**Selection from crystals of space group I-4m2 that contain selenium by minimum direct gap**

The question was which of 8 crystals of space group I-4m2 that contain selenium has a minimum direct gap of 2.070 eV, within 0.060 eV. The minimum direct gap was calculated with HSE06 in the unnamed plane-wave code, for one candidate at a time. All structures used here had first been relaxed with r2SCAN.

The following table lists the mean atomic mass of each candidate, as already known:

| candidate | mean atomic mass (u) |
|---|---|
| In2AgAsSe2 | 95 |
| Ga2AgAsSe2 | 80 |
| Ga2CuPSe2 | 65 |
| Al2CuPSe2 | 51 |
| Y2CuPSe2 | 72 |
| In2CuPSe2 | 80 |
| Al2CuAsSe2 | 58 |
| In2CuAsSe2 | 88 |

The candidates were chosen with the help of earlier results for crystals of space group I-4m2 that contain selenium, in which a higher mean atomic mass mostly goes together with a smaller minimum direct gap. The search was started with In2CuAsSe2, which gave 0.475 eV. Too low a result was obtained, and the next candidate, Al2CuPSe2, was picked for its lower mean atomic mass of 51 u. Its result is 2.078 eV. The search ended with Al2CuPSe2: its value of 2.078 eV meets the target, after two runs.